# Target density of MnAl2Co (P4/mmm): scan over share of Al replaced by In

The question was at which share of Al replaced by In the density of MnAl2Co (P4/mmm) would come to 8.0 g/cm³, with a tolerance of 0.1 g/cm³. Calculations with PBE in VASP were used to answer it. Runs were limited to 0, 25, 50, 75 and 100 %, and the answer was sought among these settings only.

The first run, at 100 %, gave 8.6 g/cm³. The first result, obtained at the end of the available range, was too high. Only one direction was left to search, and 50 % was tried next. It gave 7.4 g/cm³. From the last two runs, a linear estimate placed the target near 75 %. We used the closest available setting, 75 %, and obtained 8.0 g/cm³. The value fell within the tolerance around the target of 8.0 g/cm³, which ended the search.